To find a crystal with a band gap of 2.7 eV (tolerance 0.1 eV) among 12 crystals that contain zinc, we calculated candidates individually with rSCAN in VASP. Each structure had been relaxed with PBE before the present calculations. Known values of the mean atomic mass for all candidates are given in the following table.

```
candidate,mean atomic mass (u)
ZnCdSi (P-6m2),68.6
MgZn3TeSe2S (Pm),67.3
ZnCuPd2Ir4B4 (P1),96.2
Mg3ZnO4 (Imm2),25.3
ZnSnTe2 (P4/mmm),109.8
MgZn5Te6 (Cm),93.1
HgZnTe2 (P-4m2),130.3
MgZnO2 (R-3m),30.4
ZnPbTe2 (R-3m),131.9
MgZn5S6 (Cm),45.3
K6ZnSe4 (P6_3mc),56.0
Mg8ZnCdO10 (R-3m),26.6
```

Among crystals that contain zinc, a higher mean atomic mass has mostly gone with a smaller band gap in earlier results. The search was guided by this relation.

Starting with ZnCdSi, we obtain a band gap of 0.0 eV. The result falls short of the target. Moving to a lower mean atomic mass, we calculated Mg3ZnO4 (25.3 u) and obtained 3.0 eV. From the last two results, a straight line meets the target at a mean atomic mass of roughly 29.6 u. Among those left, MgZnO2 is nearest with 30.4 u, and its result is 3.1 eV. This step, to MgZnO2, went against the rule of thumb, indicating that the mean atomic mass alone does not decide. The search was continued. Being too high, the value calls for a higher mean atomic mass. For MgZn5S6, with 45.3 u, the result is 2.7 eV. Accordingly, this is the crystal being sought, found after four runs.